The aim was to find, among 12 crystals of two elements, a crystal with a density of 9.24 g/cm³ within 0.30 g/cm³. Calculations used PBE in VASP 6.6.1, one candidate after another.

Below, the candidates are listed with their known mean atomic mass.

```
candidate  structure  mean atomic mass (u)
Co3Ag       P6_3/mmc                 71.17
MnNi            R-3m                 56.82
TiSi            Cmmm                 37.98
Re5As4          I4/m                136.75
Y2O3          P2_1/m                 45.16
FeP             Pnma                 43.41
PtSb2          P-3m1                146.20
TiGa          P4/mmm                 58.80
TiCu       CsCl type                 55.71
LiS         P6_3/mmc                 19.50
Li2Zn            R3m                 26.42
Nb3N2           R-3m                 61.35
```

We guided the choice by a trend seen in earlier results for crystals of two elements. Those with a higher mean atomic mass mostly show a higher density.

For Li2Zn, the first candidate, the density is 2.65 g/cm³.

The result falls short of the target. Re5As4, with its higher mean atomic mass of 136.75 u, gives 13.34 g/cm³.

The value is too high. The next candidate, Co3Ag, has a lower mean atomic mass of 71.17 u and gives 9.33 g/cm³.

The result lies within the tolerance. This crystal is the one sought for a target of 9.24 g/cm³, found after three runs.